Picking from crystals that contain barium a crystal with the right maximum zone-centre phonon frequency without LO shift

To find a crystal with a maximum zone-centre phonon frequency without LO shift of 485.9 cm⁻¹ (within 20.0 cm⁻¹) among 10 crystals that contain barium, I ran PBEsol calculations in CP2K, one candidate after another.

From earlier calculations, the mean nearest-neighbour distance of each candidate is as follows:

| candidate | mean nearest-neighbour distance (Å) |
|---|---|
| BaLi2I4 (P-42m) | 2.860 |
| BaCdCl2F2 (R-3m) | 2.487 |
| BaIBr (half-Heusler) | 3.471 |
| BaZn2AsP (P3m1) | 2.640 |
| BaTaAsO2 (P4/mmm) | 2.357 |
| BaRh2P2 (I4/mmm) | 2.554 |
| Ba2NbGaO6 (P4/mmm) | 2.152 |
| Ba3GaO (Pm-3m) | 2.940 |
| Ba2TaGaO6 (Fm-3m) | 2.169 |
| BaTaPO2 (P4/mmm) | 2.326 |

Past results for crystals that contain barium show the mean nearest-neighbour distance and maximum zone-centre phonon frequency without LO shift moving in opposite directions for the most part, with a larger mean nearest-neighbour distance generally meaning a lower maximum zone-centre phonon frequency without LO shift. That shaped the order of the search.

Ba3GaO was calculated first and gave a maximum zone-centre phonon frequency without LO shift of 206.8 cm⁻¹.

Too low, so I moved to a crystal with a smaller mean nearest-neighbour distance, namely BaTaAsO2 (2.357 Å), which gave 353.7 cm⁻¹.

Being below the target, this pointed towards a smaller mean nearest-neighbour distance, so I took Ba2TaGaO6 next, with a mean nearest-neighbour distance of 2.169 Å, and got 767.8 cm⁻¹.

Fitting a straight line to the last two results gives a mean nearest-neighbour distance of 2.297 Å or so for the target. Among the rest, BaTaPO2 is closest at 2.326 Å, and its value came to 423.9 cm⁻¹.

No luck, I'm sorry to say. The search is done, and whilst the results and the guiding rule suggest a mean nearest-neighbour distance somewhere from 2.169 Å to 2.326 Å, there isn't an untried candidate within those bounds. Of everything tested, BaTaPO2 came nearest, at 423.9 cm⁻¹.